Our target is a maximum zone-centre phonon frequency without LO shift of 607.89 cm⁻¹ for KNaGeF6 (F-43m), within 0.90 cm⁻¹, and the setting to vary is the biaxial strain in the (001) plane. Each run is a PBEsol calculation in SIESTA. The calculations can only be run at a fixed set of settings, however: -1.5, -1, -0.5 and 0 %.

We begin at −1 %, which yields 602.15 cm⁻¹. This is below the target, but one run alone cannot say in which direction to move. A second run at 0 % gives 590.26 cm⁻¹. Drawing a straight line through the two most recent results puts the target near −1.48 %. We run at −1.5 %, the closest setting on offer, and get 608.39 cm⁻¹. This falls within the tolerance of the target, and the search ends after three runs.